At which share of Ni replaced by Fe does the net spin moment per atom of Ni (fcc) reach 2.279 μB, within 0.080 μB? Answered by r2SCAN calculations in VASP. Only 0, 25, 50 and 75 % are available as settings.

Beginning at 50 %: 1.769 μB.

The value is below target. One run does not show which way to go, so 25 % is tried next, giving 1.315 μB.

By a linear estimate the target lies at about 78 %. Next run at 75 %, the nearest setting: 2.286 μB.

Done: 75 % gives 2.286 μB, close enough to 2.279 μB, in three runs.